The question here is which of 9 crystals that contain lead has a mean nearest-neighbour distance of 2.28 Å, to within 0.03 Å. We calculate the mean nearest-neighbour distance for one candidate at a time with SevenNet-l3i5 in SevenNet 0.13.0. For every candidate, the mean atomic mass is known in advance and is listed below.

```
candidate          structure  mean atomic mass (u)
FePb2                 I4/mcm                156.75
Ru6GePb                P-6m2                110.78
In2Pb2O5                Ima2                 80.45
ZrHf2Pb3O9            P4/mmm                 80.92
SiPbC2                   R3m                 64.83
PbZrO3      cubic perovskite                 69.28
HfPbO3                  I4/m                 86.74
WSi2PbO8                Pmmm                 47.93
PbZrO3                   R3m                 69.28
```

For crystals that contain lead, previous results suggest that the mean nearest-neighbour distance is usually larger when the mean atomic mass is higher. This steers the search. A first calculation, for Ru6GePb, yields a mean nearest-neighbour distance of 2.70 Å. Since the value is too high, a crystal with a lower mean atomic mass comes next. That is PbZrO3 (cubic perovskite), at 69.28 u, and it yields 2.28 Å. That matches the target of 2.28 Å, and the search stops after two runs.